Finding the isotropic strain that gives K2Se (antifluorite) a chosen volume per atom

The question is which isotropic strain brings the volume per atom of K2Se (antifluorite) to 38.5 Å³, within 0.2 Å³. Runs with PBEsol in the unnamed code are used to find it. The calculations are available only at the following settings: -3, -2.5, -2, -1, -0.5, 0, +0.5, +1.5, +2, +2.5 and +3 %.

A first calculation is made at 0 %. It yields 36.7 Å³. The value obtained so far was too low. It is known that a stretched lattice has more volume per atom. The next run therefore used +2.5 %, on the side this points to. It gave 39.5 Å³. The last two runs suggest, by a linear estimate, a setting of about +1.61 %. The closest available one is +1.5 %. It gives 38.4 Å³. The result meets the target of 38.5 Å³ within the tolerance. No further run is needed, and the search ends after three runs.